### Search among crystals of space group P4/mmm for a given elastic constant C44

Task: among 10 crystals of space group P4/mmm, find one with an elastic constant C44 of 144.5 GPa ± 4.0 GPa. Candidates are calculated one by one with r2SCAN in the unnamed plane-wave code. The table below lists the volume per atom for each candidate, as obtained in earlier calculations.

```
candidate  volume per atom (Å³)
GaInS2                   20.222
Nb2RuMo                  16.228
NiAgRu2                  13.646
Al4GaIr5                 13.499
Cd2AsH                   18.326
Mg5ZnO6                   9.370
ZnCdSn2O4                13.990
TiAl                     16.058
CaSn2PbO6                13.242
CaMgTi2P4                17.967
```

Earlier results for crystals of space group P4/mmm show that those with a larger volume per atom mostly have a lower elastic constant C44. This trend, which holds for crystals of space group P4/mmm, was used to guide the choice.

For NiAgRu2, taken first, the elastic constant C44 is found to be 119.3 GPa. Too low. Next is CaSn2PbO6, whose volume per atom is smaller (13.242 Å³). Result: 81.5 GPa. The result for CaSn2PbO6 moved away from the target, against the rule of thumb. The volume per atom is therefore not all that counts. The search is continued. Since the result is too low, Mg5ZnO6 follows, its volume per atom being smaller at 9.370 Å³. It gives 143.6 GPa. This result meets the target of 144.5 GPa, so the crystal sought has been found, after three runs.